Search over biaxial strain in the (001) plane for a chosen density of ZrNbPb2O6 (P4/mmm)

The density of ZrNbPb2O6 (P4/mmm) was to be brought to 8.18 g/cm³, within 0.02 g/cm³, by choosing the biaxial strain in the (001) plane. Each run used r2SCAN in the unnamed plane-wave code. Runs were possible only at -1, 0, +1 and +2 %.

Run 1 was made at 0 % and gave 8.30 g/cm³. It is known that stretching a crystal usually lowers its density. Because the current value was too high, +2 % was chosen next. It gave 8.09 g/cm³.

The last two results, joined by a straight line, pointed to about +1.1 %. The nearest setting was +1 %, which gave 8.19 g/cm³. That met the target of 8.18 g/cm³ within the tolerance, which closed the search.